Using GPAW 26.7.0 with GLLB-SC, I went through 12 crystals of four elements one at a time to find one with a minimum direct gap of 2.556 eV, within 0.100 eV. Structures: relaxed earlier with PBE, then used as they were. Known mean atomic mass for all candidates:

| candidate | mean atomic mass (u) |
|---|---|
| AlInAsP (R3m) | 62 |
| Sn2PbTe2Se (P2_1/m) | 130 |
| CaZnCd2O4 (Pm) | 49 |
| Si4GeSnN8 (Pm) | 30 |
| ZrTiPb2O6 (I4mm) | 65 |
| GaIn2AsP2 (Imm2) | 73 |
| AlIn3As2P2 (Pmm2) | 73 |
| AlGa2As2P (Imm2) | 58 |
| ScNbGe2O6 (Amm2) | 38 |
| WMo2TeO12 (I4mm) | 43 |
| Au2BiAsO8 (C2) | 67 |
| Zn3Be3Se2S4 (Cm) | 42 |

The choice leans on earlier results for crystals of four elements, where a higher mean atomic mass has mostly meant a smaller minimum direct gap.

I started with CaZnCd2O4, which gives a minimum direct gap of 2.265 eV. Too low. Going to a lower mean atomic mass, I picked WMo2TeO12 (43 u), which gives 2.548 eV. That matches the target of 2.556 eV, and the search is done after two runs.